## The mean nearest-neighbour distance of crystals of space group Cm that contain nitrogen and the search for a target value

The task was to find which of 13 crystals of space group Cm that contain nitrogen had a mean nearest-neighbour distance of 2.1070 Å, within 0.0200 Å. The mean nearest-neighbour distance was calculated with PBE in VASP for one candidate at a time. For all candidates, the mean atomic mass was already available, as shown in the table.

```
candidate     mean atomic mass (u)
Al4GaBN6                        23
Zr3Ti3MoN7                      44
Ta2NbCN2                        82
Al5Ga3N8                        29
Al3GaIn2P3N3                    43
YSc4Al2InN8                     34
WMo7N8                          60
YGa2InN4                        50
HfTiCN                          63
AlGa4P4N                        44
ScAlGa2In2N6                    44
SiGeSnN4                        39
ZrSiN2O                         33
```

Earlier results for crystals of space group Cm that contain nitrogen showed that those with a higher mean atomic mass mostly had a larger mean nearest-neighbour distance, and this was used to guide the choice of candidates.

I started with Al4GaBN6, which gave 1.7963 Å. The value was too low. The next candidate therefore had a higher mean atomic mass: WMo7N8, with 60 u, which gave 2.1519 Å. A straight line through the last two results put the target at a mean atomic mass of about 55 u. Of the remaining candidates, YGa2InN4 came closest, with 50 u, and it gave 2.1137 Å. This crystal was therefore the one sought, found after three runs.